### Finding the share of Zn replaced by Mg that gives Zn2SnO4 (spinel) a specified formation energy

At which share of Zn replaced by Mg does the formation energy of Zn2SnO4 (spinel) come to -2.1617 eV/atom, within 0.0400 eV/atom? Calculations with r2SCAN+D3(BJ)-ATM, carried out in the unnamed plane-wave code, are used to answer this. Only the settings 0, 25, 50, 75 and 100 % are available for the runs.

At 75 %, the first calculation yields -2.2982 eV/atom. This is below the target. To learn which way to go, a second run is made at 50 %, which gives -2.0806 eV/atom. No available setting meets the target of -2.1617 eV/atom. The neighbouring settings 50 % and 75 % bracket it, yet both results fall outside the tolerance. The nearest is 50 %, at -2.0806 eV/atom, and linear interpolation between the two places the target at about 59 %.